Determination of the strain along [001] under uniaxial stress that gives MnGaCu2Se4 (I-4) a prescribed uniaxial stress

This entry determines the strain along [001] under uniaxial stress at which MnGaCu2Se4 (I-4) attains a uniaxial stress of −0.28 GPa, within a tolerance of 0.04 GPa. The calculations use PBEsol and were run in VASP. It should be understood that results can be obtained solely at -1, -0.5, +0.5 and +1 %.

The search begins at +0.5 %, where the value obtained is 0.19 GPa.
The next run uses −0.5 % and gives −0.18 GPa. This setting was chosen because the value so far was too high, and more stretching needs more tensile stress.
A linear estimate from the last two results places the target near −0.77 %. The run is therefore made at −1 %, the closest setting available, and yields −0.36 GPa.
The search ends without a setting that satisfies the tolerance. The closest result, −0.36 GPa, belongs to −1 %. The target of −0.28 GPa lies between the results for −1 % and −0.5 %, and a straight line between them meets it at about −0.78 %.